Goal: find which of 12 crystals that contain cobalt has a density of 6.07 g/cm³, within 0.30 g/cm³. We calculate the density one candidate at a time with MACE-MPA-0 in MACE 0.3.16.

The mean atomic mass is already known for every candidate:

| candidate | structure | mean atomic mass (u) |
|---|---|---|
| ZrHfCo2Ni2Si4 | C222 | 62 |
| Co3Ru | Cmmm | 69 |
| FeCo3Cu3W | P-4m2 | 76 |
| FeCoPt2 | Heusler | 126 |
| Co2NiPtSi8 | C2/m | 50 |
| TiAl4Co | Amm2 | 36 |
| CoNi9Pt2 | P4/mmm | 81 |
| ZnCoTe2 | P3m1 | 95 |
| Co3Ni2Rh | Amm2 | 66 |
| Fe7Co5NiPt | Amm2 | 67 |
| Ti2Al3Co | Pmm2 | 39 |
| Hf4CoCu | C2/m | 139 |

The choice follows a trend from earlier results: in crystals that contain cobalt, the mean atomic mass and density mostly rise together, so a higher mean atomic mass points to a higher density.

We start with FeCo3Cu3W and get 10.66 g/cm³. The result lies above the target. Next is TiAl4Co, whose mean atomic mass is lower (36 u), and it yields 4.08 g/cm³. From the last two results, a straight line places the target at a mean atomic mass of about 48 u. Co2NiPtSi8, with 50 u, lies closest and yields 5.95 g/cm³. Co2NiPtSi8 meets the target with 5.95 g/cm³. The search ends after three runs.